Matching a wanted Young's modulus among crystals of space group P6_3/mmc

The goal is a crystal with a Young's modulus of 318 GPa, within 10 GPa, from a pool of 13 crystals of space group P6_3/mmc. Calculations with HSE06, run in the unnamed plane-wave code, check the candidates one by one.

Each candidate's volume per atom has been calculated before. The values are as follows.

| candidate | volume per atom (Å³) |
|---|---|
| YTaN2 | 11.9 |
| Al3Rh | 15.1 |
| Ta2Al3Ni | 14.6 |
| ZnWN2 | 9.8 |
| Nb2Al3Ni | 14.7 |
| CdWN2 | 11.1 |
| Ta2Al3Pt | 15.4 |
| SrIrAs | 23.2 |
| Al3Co | 13.6 |
| Nb2Al3Pt | 15.5 |
| Ta2Al3Ir | 15.2 |
| LuTaN2 | 11.5 |
| LaZnSi | 22.6 |

A pattern from earlier results for crystals of space group P6_3/mmc helps here: those whose volume per atom is larger mostly have a Young's modulus that is lower. Calculated first, SrIrAs yields a Young's modulus of 100 GPa. The value falls short, which calls for a smaller volume per atom. Next comes Ta2Al3Pt, with 15.4 Å³, and it yields 297 GPa. A straight line through the last two results puts the target at a volume per atom of about 14.6 Å³. Of the crystals left, Ta2Al3Ni comes nearest, at 14.6 Å³, and gives 315 GPa. The value lies within the tolerance, which makes this crystal the answer to the search.